At which pressure does the electronic permittivity of SiC (zinc blende) come to 6.919, within 0.006? Calculations with PBE in VASP are used to answer this. Only the following settings can be computed: 0, 2.5, 5, 7.5 and 10 GPa.

At 0 GPa, the first calculation gives 7.003.

The first run used the setting at one end of the range. Its value was too high. Only settings on one side are left, so 5 GPa is next. It gives 6.942.

A linear estimate based on the last two runs gives roughly 6.9 GPa. The next run uses 7.5 GPa, nearest to that, and yields 6.915.

The result lies close enough to the target of 6.919, so no further run is needed.

The table lists the runs above in the sequence in which they were made.

\begin{tabular}{lr}
\hline
pressure (GPa) & electronic relative permittivity \\
\hline
0 & 7.003 \\
5 & 6.942 \\
7.5 & 6.915 \\
\hline
\end{tabular}